Finding a crystal with a target effective electron mass among crystals that contain bromine

Among 9 crystals that contain bromine, I looked for one with an effective electron mass of 0.327 mₑ (within 0.007 mₑ), calculating candidates one by one with r2SCAN in Quantum ESPRESSO 7.5. The crystal structures had been relaxed with PBEsol before these calculations.

Earlier calculations provide the minimum direct gap for every candidate, as shown in the following table.

| candidate | minimum direct gap (eV) |
|---|---|
| CsCdBr3 (P6_3/mmc) | 3.4 |
| Sr2H2BrCl (P4mm) | 4.4 |
| NaBr (rock salt) | 4.9 |
| CsBr (rock salt) | 4.9 |
| BaBrF (P4/nmm) | 5.3 |
| RbK5Br6 (C2/m) | 5.0 |
| RbBr (rock salt) | 4.8 |
| Cs3BrCl2 (Immm) | 5.1 |
| NaAgBr2 (P4/mmm) | 3.2 |

Earlier results for crystals that contain bromine show that those with a larger minimum direct gap mostly also have a larger effective electron mass, and this is used to guide the choice of candidates. The calculation for Sr2H2BrCl, the first candidate, gives 0.513 mₑ. That is too high, so the next candidate should have a smaller minimum direct gap: NaAgBr2, at 3.2 eV. It gave 0.243 mₑ. A linear estimate from the last two results points to a minimum direct gap near 3.6 eV. The closest remaining candidate is CsCdBr3, at 3.4 eV, which gives 0.330 mₑ. With this result, the crystal sought has been found, after three runs.